Tuning the in-plane stress of Ni3IrSi8 (R-3m) by biaxial strain in the (0001) plane

The in-plane stress of Ni3IrSi8 (R-3m) should come to -6.07 GPa, within 0.60 GPa. I search over the biaxial strain in the (0001) plane, with PBE in Quantum ESPRESSO 7.5. Runs are possible at -2.4, -1.2, +1.2 and +2.4 % only.

I start at +2.4 %. It gives 6.53 GPa.

The value so far is too high. Since more stretching needs more tensile stress, I moved to +1.2 %, which gave 3.38 GPa.

A straight line through the last two runs reaches the target at about -2.4 %. The nearest setting available is -2.4 %, which gives -5.95 GPa.

That is within the tolerance, so I stop here.